Which of 9 films with (100) faces reaches an electron affinity of 3.16 eV, within 0.04 eV? Each candidate is calculated in turn with PBEsol in GPAW 26.7.0.

For each candidate the band gap is known from earlier calculations and appears in the following table.

```
candidate        crystal structure                   film  band gap (eV)
Te8Se(100)                      C2                 14.8 Å          0.505
Zn6TeSe3S2(100)                 C2                  6.0 Å          1.652
HfO2(100)                        –  8 Å, O at the surface          4.021
Na5Br2Cl3(100)                C2/m                 13.6 Å          4.438
NbAlO4(100)                   C2/m                 17.4 Å          3.159
GePbSeS(100)                Pmn2_1                  4.0 Å          1.102
AlIn2As3(100)                I-4m2                  4.2 Å          1.513
BPS4(100)                      I-4                  7.9 Å          2.076
Ge5Sn(100)                   I-4m2        8.2 Å, H-capped          0.602
```

Earlier results for films with (100) faces show that those with a larger band gap mostly have a smaller electron affinity. The choice of candidate follows this rule.

Starting with Zn6TeSe3S2(100), the result is 3.77 eV.

Since the result is too high, NbAlO4(100) is taken next, with its larger band gap of 3.159 eV. It gives 4.52 eV.

Against expectation from the band gap, the result for NbAlO4(100) lies further from the target. Further candidates follow. Since the result lies above the target, the next candidate should have a larger band gap. The choice is Na5Br2Cl3(100) (4.438 eV), giving 2.00 eV.

A straight line through the last two results puts the target at a band gap of about 3.849 eV. Of the crystals left, HfO2(100) comes nearest, at 4.021 eV, and gives 3.17 eV.

This is the crystal in question, and no further candidates need be examined.